## Selecting from crystals of three elements by maximum zone-centre phonon frequency without LO shift

Which of 8 crystals of three elements has a maximum zone-centre phonon frequency without LO shift of 169.92 cm⁻¹ within 30.00 cm⁻¹? Maximum zone-centre phonon frequency without LO shift is calculated one candidate at a time with PET-OMAD-S in UPET 0.3.1.

From previous calculations, the candidates have the following bulk moduli:

\begin{tabular}{lr}
\hline
candidate & bulk modulus (GPa) \\
\hline
ZrPdSi (half-Heusler) & 138.8 \\
MoPN3 (Amm2) & 201.0 \\
Ti3InC (Pm-3m) & 146.7 \\
Zr2Hf3N5 (R-3m) & 255.4 \\
Cd5SeS4 (Cm) & 58.7 \\
TaSiBi (P4/nmm) & 120.5 \\
SrB2C2 (I4/mcm) & 133.3 \\
GeSnPb2 (P-4m2) & 37.9 \\
\hline
\end{tabular}

Earlier results for crystals of three elements show that a higher bulk modulus mostly goes with a higher maximum zone-centre phonon frequency without LO shift. This guides the choice of candidates.

Starting with MoPN3: maximum zone-centre phonon frequency without LO shift 1034.99 cm⁻¹. The result is too high, which points to a lower bulk modulus. The next candidate is therefore GeSnPb2, with a bulk modulus of 37.9 GPa, and it gives 173.53 cm⁻¹. This crystal is the one looked for, and the search ends here.